The question is which strain along [100] under uniaxial stress brings the uniaxial stress of Mn2CuAgAs2 (P2_1/m) to 1.079 GPa, within 0.100 GPa. Calculations with PBE in VASP answer it. The set of possible settings is limited to -1.5, -0.75, +0.75 and +1.5 %.

At −1.5 %, the first result is −0.971 GPa. The value so far is too low. It is known that more stretching needs more tensile stress. This points to +0.75 %. The run there gave 0.540 GPa. The linear estimate from the last two runs is about +1.55 %. The closest setting on offer is +1.5 %. The result is 1.091 GPa. This is close enough to 1.079 GPa. The search is complete.